FeNi4Pt2 (R-3m): locating the biaxial strain in the (0001) plane that yields a chosen mean nearest-neighbour distance

For FeNi4Pt2 (R-3m), the biaxial strain in the (0001) plane is sought at which the mean nearest-neighbour distance equals 2.524 Å to within 0.001 Å. The mean nearest-neighbour distance is calculated with PBE using the unnamed code. Calculations could be carried out only at the following settings: -2.4, -1.6, -0.8 and 0 %.

The first run, at 0 %, gave 2.550 Å. Since the value so far is too high and stretching a crystal usually moves its atoms apart, the search continued with -0.8 %. This run gave 2.541 Å.

A straight line through the last two runs reaches the target at about -2.31 %. The nearest available setting, -2.4 %, gave 2.524 Å. The target is thus met within the tolerance, and the search concludes.